It was to be found at which biaxial strain in the (111) plane the density of Bi2O3 (Fd-3m) comes to 8.91 g/cm³, within 0.01 g/cm³. For this, calculations were run with r2SCAN+D3(BJ) in VASP. The settings at which runs are possible are limited to -0.5, 0, +0.5 and +1 %.

First, a run at 0 % was made, giving 8.85 g/cm³.

Because the result so far was too low and stretching a crystal usually lowers its density, -0.5 % was chosen next. It gave 8.91 g/cm³. This agrees with the target of 8.91 g/cm³ within the tolerance. In total, two runs were made.